The objective was a mean nearest-neighbour distance of 2.0662 Å (tolerance 0.0010 Å) for Sr3V2O7 (I4/mmm), adjusted through the strain along [001] under uniaxial stress. Runs were done in VASP with PBEsol. Only the settings -2, -1, 0, +1 and +2 % were available for runs.

A first calculation at -2 % returned 2.0570 Å.

The last result was too low. The next setting, -1 %, was chosen on the side indicated by the fact that stretching a crystal usually moves its atoms apart. It gave 2.0668 Å.

This was within the tolerance, and the search ended after two runs.

For reference, interpolating between the runs gave about -1.06 % for exactly 2.0662 Å.